## A search of crystals that contain manganese for a given mean nearest-neighbour distance

The task is to find, among 11 crystals that contain manganese, one with a mean nearest-neighbour distance of 2.4502 Å, within 0.0300 Å. Candidates are calculated one by one with MACE-MPA-0 in MACE 0.3.16. The mean atomic mass is known for every candidate. It is given below:

| candidate | structure | mean atomic mass (u) |
|---|---|---|
| Mn2AlGa2 | Cmmm | 55 |
| MnInCu2 | Heusler | 74 |
| Mn2SbCl | P-6m2 | 67 |
| MnMoB2 | I-4m2 | 43 |
| MnFeCo2 | Imm2 | 57 |
| Mn5ZnIr2 | Amm2 | 91 |
| CaMn2Se4 | spinel | 67 |
| VMn2Sn | Ama2 | 70 |
| Mn3CrO8 | C2/m | 29 |
| MnGa2Mo | P2_1/m | 73 |
| MnCd5Te4Se2 | Cm | 107 |

Earlier results for crystals that contain manganese show that a higher mean atomic mass mostly goes with a larger mean nearest-neighbour distance. This guides the choice among these candidates. The first candidate is MnInCu2. Its mean nearest-neighbour distance comes out at 2.6996 Å. Since the result is too high, the next choice is MnFeCo2, with a lower mean atomic mass of 57 u. The calculation gives 2.4518 Å. MnFeCo2 gives 2.4518 Å and meets the target. The search needed two runs.